Using PBEsol in GPAW, I looked for the biaxial strain in its plane that brings the electron affinity of In2PBr (single layer) to 5.19 eV, to within 0.01 eV. Keep in mind that we can run it at -1.2, 0, +1.2 and +2.4 %, and at no other setting.

I started at 0 %, which gave 5.09 eV.

That is too low, and from one run alone it isn't clear which way to go, so the second run was at +1.2 %. It gave 5.19 eV. This result is close enough to 5.19 eV, so no further runs are needed. The search took two runs in total.